Tuning the in-plane stress of Sr2MgCd3Bi2Sb2 (Cm) by biaxial strain in the (001) plane

Sought: the biaxial strain in the (001) plane at which Sr2MgCd3Bi2Sb2 (Cm) has an in-plane stress of -0.8 GPa, within 0.1 GPa. Calculated with MACE-MPA-0 in MACE. The available settings are limited to -1.6, -0.8, +0.8 and +1.6 %.

The search starts at -0.8 %, with a result of -0.4 GPa. The value so far is too high. Since more stretching needs more tensile stress, the next run uses -1.6 %, which gives -0.8 GPa. This meets the target within the tolerance. The search ends after two runs.